At which biaxial strain in the (0001) plane does the density of ZnHgSeS (R3m) reach 5.977 g/cm³, give or take 0.010 g/cm³? Calculations with PBE in VASP can answer that. Only 0, +1, +2 and +3 % are available as settings for the runs.

At +1 %, the first calculation comes out at 6.139 g/cm³.

With the current value too high, we can use a simple physical fact. Stretching a crystal usually lowers its density. Following this, the search moves to +3 % and obtains 5.984 g/cm³. This meets the target of 5.977 g/cm³ within the tolerance, so no further runs are needed. In all, the search took two runs.